Among 10 crystals of space group Cm that contain oxygen, one with a minimum direct gap of 1.86 eV within 0.08 eV is sought. revPBE calculations in GPAW treat one candidate at a time. Structures used here come from an earlier relaxation with PBEsol. The candidates and their mean atomic masses, known in advance:

| candidate | mean atomic mass (u) |
|---|---|
| MgTi2ZnO6 | 28 |
| Al2GaInO6 | 33 |
| Mg3CdO4 | 31 |
| MgZnSn2O6 | 42 |
| MgZnGe2O6 | 33 |
| Zn2CdO3 | 49 |
| MgZnSi2O6 | 24 |
| In2SiGeO7 | 40 |
| HfTi3O8 | 38 |
| Al2SiGeO7 | 24 |

Earlier results for crystals of space group Cm that contain oxygen show that those with a higher mean atomic mass mostly have a smaller minimum direct gap. This trend guides the choice of candidates, and it applies only to crystals of space group Cm that contain oxygen.

1. The search begins with MgZnSi2O6, whose minimum direct gap comes out at 3.64 eV.
2. Above target, so a higher mean atomic mass is needed. HfTi3O8, at 38 u, gives 3.08 eV.
3. The result exceeds the target. Next is Zn2CdO3, whose mean atomic mass is higher at 49 u, and it gives 0.31 eV.
4. Linear estimate: a mean atomic mass of about 43 u. The nearest remaining candidate, MgZnSn2O6 (42 u), gives 1.81 eV.

This crystal is the one sought, and the search ends after four runs.